The volume per atom across crystals that contain beryllium and the search for a target value

We search 10 crystals that contain beryllium for one with a volume per atom of 6.37 Å³ to within 0.50 Å³. Candidates are calculated one after another using PBE in VASP 6.6.1.

As a guide, the known values of the mean atomic mass are listed below for each candidate.

```
candidate          mean atomic mass (u)
Be2B2S5 (P4/mmm)                     22
BeN (R3m)                            12
BeCd2S2 (P4/mmm)                     60
Be3S5 (P1)                           23
Be3H (Cu3Au type)                     7
Be3H2 (P4/mbm)                        6
BeCd3S2 (P6/mmm)                     68
LiBe4 (C2/m)                          9
Be2B3 (P-3m1)                        10
Zn4BeO (P3m1)                        48
```

The choice of the next candidate follows a tendency seen in earlier results for crystals that contain beryllium, where a higher mean atomic mass mostly goes with a larger volume per atom.

1. The search begins with LiBe4. Its volume per atom is 8.77 Å³.
2. Since the result is too high, the next candidate should have a lower mean atomic mass. We choose Be3H2, with 6 u, and obtain 6.39 Å³.

The search thus ends with this crystal, which meets the target within the tolerance.